## Matching a set effective electron mass within a group of crystals that contain arsenic

Among 8 crystals that contain arsenic, one with an effective electron mass of 0.637 mₑ (tolerance 0.020 mₑ) is sought. Each candidate is calculated in turn with rVV10 in VASP 6.6.1. The table lists the band gap of every candidate, as known from earlier calculations.

```
candidate,structure,band gap (eV)
AsPN2F4,Cm,3.46
AsSe2,C2,0.75
MgAsSe3,R-3,1.05
LiAsO3,R3m,0.35
As2TeH4C,P2_1/c,1.08
MoAsF,R3m,1.14
AlB2AsN2,Cm,1.11
Mg2AsPSe6,R3,1.30
```

The choice is guided by earlier results for crystals that contain arsenic: a larger band gap mostly means a larger effective electron mass.

The first run, for LiAsO3, gives 0.365 mₑ.

The result is too low. Mg2AsPSe6, with the larger band gap of 1.30 eV, follows and gives 0.633 mₑ.

So this crystal is the one sought.